The question here is which biaxial strain in the (0001) plane brings the maximum zone-centre phonon frequency without LO shift of BaAlSi (P-6m2) to 439.40 cm⁻¹ within 1.00 cm⁻¹, and we address it with AM05 in SIESTA. Runs were possible at -1.5, -1, -0.5 and 0 % and at no other settings, which limits the question to these points.

The first run, at 0 %, gives 420.05 cm⁻¹. With the first run at a limit of the range and its value too low, the search could move in one direction only. It turned next to -0.5 %, and the result was 429.35 cm⁻¹. From the last two runs, a linear estimate puts the target at roughly -1.04 %. At -1 %, the closest setting available, the result is 439.22 cm⁻¹. This lies within the tolerance, so the search ends here.